The question was at which biaxial strain in the (001) plane the volume per atom of W3SeS5 (Cm) reached 17.749 Å³, within 0.040 Å³. We answered it with GFN1-xTB calculations in tblite 0.8.0. Runs were possible only at 0, +1, +2 and +3 %.

At +3 %, the first run gave 18.037 Å³. Stretching a crystal usually gives it more volume. The value so far was too high, so this fixed the side to search. We ran +1 % and obtained 17.481 Å³.

From the last two runs, a straight line gave about +2.0 %. We took +2 %, the closest available. It gave 17.759 Å³. The target was 17.749 Å³, and this result fell within the tolerance. The search ended.